# Selecting one of the films that contain palladium by surface energy

Which of 11 films that contain palladium has a surface energy of 1.37 J/m², within 0.04 J/m²? I calculated the surface energy with PBE in the unnamed plane-wave code, one candidate at a time.

Values of the mean nearest-neighbour distance from earlier calculations are available for all candidates. They are listed here.

```
candidate         crystal structure    film  mean nearest-neighbour distance (Å)
PdBi2(010)                     C2/m   8.7 Å                                2.794
Hf3CoPd2Ge3(010)               Amm2  17.7 Å                                2.586
PdPt5Si3(100)                    C2  18.4 Å                                2.451
Sr4PdPb(100)                 Pmn2_1   5.3 Å                                3.081
Zn2AuPd(110)                Heusler   8.8 Å                                2.649
Pd2SiGe(010)                 Pmc2_1  18.8 Å                                2.471
GdPd2P2(100)                 I4/mmm   8.2 Å                                2.451
NiPdGe2(010)                 Pmn2_1  11.2 Å                                2.442
NiPdSiGe(100)                Pmn2_1   5.2 Å                                2.333
BaPd2BiSb(010)                 Pmm2  12.2 Å                                2.857
FeCoPd2(110)                   Pmmm   6.6 Å                                2.596
```

I relied on a trend seen in earlier results for films that contain palladium: where the mean nearest-neighbour distance is larger, the surface energy mostly falls.

My first calculation was for PdBi2(010). The result is 0.59 J/m². That is too low, so I turned next to a crystal with a smaller mean nearest-neighbour distance: NiPdGe2(010), whose mean nearest-neighbour distance is 2.442 Å. It gives 1.37 J/m². So this is the crystal that the search was meant to find, reached after two runs.